Which of 10 crystals of three elements had a maximum zone-centre phonon frequency without LO shift of 114 cm⁻¹, within 20 cm⁻¹? The maximum zone-centre phonon frequency without LO shift was calculated for one candidate at a time with PBE in GPAW 26.7.0. Earlier calculations had already given the bulk modulus of each candidate, as listed below.

| candidate | structure | bulk modulus (GPa) |
|---|---|---|
| MnAuSi | half-Heusler | 110.1 |
| CoRuSi2 | P4/mmm | 232.1 |
| La2Be3P4 | P-6m2 | 66.5 |
| MgZnO2 | P-4m2 | 121.8 |
| AlGa5As6 | Cm | 63.7 |
| CdPbTe2 | R-3m | 42.9 |
| HgCdTe2 | P3m1 | 33.6 |
| KCuH3 | cubic perovskite | 55.2 |
| Cd4Te3Se | P-43m | 37.9 |
| ZnAl2Se4 | spinel | 67.4 |

This rule held for crystals of three elements in earlier results: those with a higher bulk modulus mostly had a higher maximum zone-centre phonon frequency without LO shift. It shaped the order of the search. The first candidate was MnAuSi, with a maximum zone-centre phonon frequency without LO shift of 226 cm⁻¹. Too high, and the search moved to a lower bulk modulus, choosing ZnAl2Se4 (67.4 GPa), which gave 372 cm⁻¹. The result for ZnAl2Se4 moved away from the target, against the rule of thumb, so the bulk modulus was not all that counted. The search went on. Since the value was above the target, HgCdTe2 was tried next, with a lower bulk modulus of 33.6 GPa. The result was 132 cm⁻¹. With that result, the search had found its crystal after three runs.